Among 9 crystals that contain germanium, I looked for one with a formation energy of −2.5091 eV/atom to within 0.0800 eV/atom. The calculations were done with PBEsol in Quantum ESPRESSO, one candidate at a time.

Here is the volume per atom of each candidate, as known from earlier calculations:

```
candidate,structure,volume per atom (Å³)
Mg2TiGeO6,R3,9.98
LiLaGeP2,Pmmm,18.84
TiPdGe,P-62m,15.25
Si3Ge5C2,R3m,17.25
Hf2SiGeO8,Cmm2,10.49
Mg2GeSnO6,C2/m,10.06
Hf2SiGe,Pmmm,17.68
Si4GeSnN8,Pm,11.62
MgSi2GeN4,I-4,11.38
```

The choice was guided by earlier results for crystals that contain germanium, where those with a larger volume per atom mostly had a higher formation energy.

1. I started with MgSi2GeN4, which gave −0.7574 eV/atom.
2. The value is too high, so the next choice was Mg2TiGeO6, whose volume per atom is smaller at 9.98 Å³. It came out at −2.6111 eV/atom.
3. A straight line through the last two results puts the target at a volume per atom of about 10.06 Å³. Of the candidates left, Mg2GeSnO6 comes nearest, at 10.06 Å³, and it gave −2.0665 eV/atom.

To answer your question: we did not find a match. The rule guiding the search, together with what we have computed, puts the volume per atom of the wanted crystal somewhere from 9.98 Å³ to 10.06 Å³. None of the candidates we have not yet tried lies in that window. The nearest result was that of Mg2TiGeO6, with −2.6111 eV/atom.